MnFeNi5Pd (P4/mmm): adjusting biaxial strain in the (100) plane to reach a wanted volume per atom

To see at which biaxial strain in the (100) plane MnFeNi5Pd (P4/mmm) attains a volume per atom of 11.475 Å³, within 0.020 Å³, we run a sequence of calculations with PBEsol in VASP. It is worth stating the constraint explicitly: the only settings available for runs are -1.6, -0.8, 0, +0.8 and +1.6 %.

A first run at +0.8 % yields 11.425 Å³. The value so far is too low. Since stretching a crystal usually gives it more volume, the next setting should lie on the side this indicates, and so we take +1.6 %, which gives 11.502 Å³. Between the neighbouring settings +0.8 % and +1.6 % the result passes the target of 11.475 Å³, yet neither run falls within the tolerance. The best we have is +1.6 %, which gives 11.502 Å³. If we interpolate linearly, the target corresponds to about +1.32 %.